**Pressure required for a target density in AlB2N3 (Cm)**

The aim is the pressure at which AlB2N3 (Cm) has a density of 2.801 g/cm³, within 0.010 g/cm³. Runs with rev-vdW-DF2 in Quantum ESPRESSO are used to find it. Runs are available only at 0, 3, 6 and 12 GPa.

The run at 0 GPa comes first and gives 2.781 g/cm³.

It is known that pressure raises the density. The value so far being too low, 3 GPa was chosen next and gave 2.834 g/cm³. The search ends without a match. The target of 2.801 g/cm³ lies between the results for 0 GPa and 3 GPa, which are adjacent settings. Neither is within the tolerance. The nearer one is 0 GPa, with 2.781 g/cm³, and linear interpolation puts the target at about 1.1 GPa.